# A search over the share of P replaced by N for a given density of InP (zinc blende)

Task: find the share of P replaced by N that gave InP (zinc blende) a density of 6.9 g/cm³, to within 0.1 g/cm³. The calculations were done with PET-OMAD-S in UPET. Calculations were limited to the settings 0, 25, 50, 75 and 100 %.

Starting at 50 %, we found 5.7 g/cm³. The value was too low. Since one run could not tell us the direction, we tried 25 % next and obtained 5.2 g/cm³. The result had moved away from the target, so 100 %, on the opposite side, was tried next, with 6.9 g/cm³ as the result. The value was within the tolerance of the target, which ended the search.